At which biaxial strain in the (001) plane does the mean nearest-neighbour distance of CuGe2N3 (Cmc2_1) reach 1.8540 Å, within 0.0008 Å? We answer this with PET-MAD-S 1.6 calculations in UPET. The available runs cover -2.4, -1.6, -0.8 and 0 % and no other settings.

Starting at 0 %, the calculation gives 1.8648 Å. Because stretching a crystal usually moves its atoms apart, a result that is too high points to −0.8 % as the next setting. That run gives 1.8595 Å.

The last two runs, joined by a straight line, point to roughly −1.63 %. At −1.6 %, the nearest available setting, the result is 1.8540 Å. The result matches the target of 1.8540 Å within the tolerance, and the search stops after three runs.